Tuning the Fermi velocity of NbMoN2 (P-3m1) by biaxial strain in the (0001) plane

Goal: find the biaxial strain in the (0001) plane at which the Fermi velocity of NbMoN2 (P-3m1) equals 5.76 ×10⁵ m/s to within 0.02 ×10⁵ m/s. Method: PBE calculations in SIESTA 5.4.2. Only the following settings can be used in a run: -0.8, 0, +0.8 and +1.6 %.

At -0.8 %, the first run gives 6.00 ×10⁵ m/s.

The result of the first run, made at the edge of the range of settings, was above the target. This leaves settings on one side only. Of these, +0.8 % is run next, with the result 5.77 ×10⁵ m/s. This result is within the tolerance, and the search ends after two runs.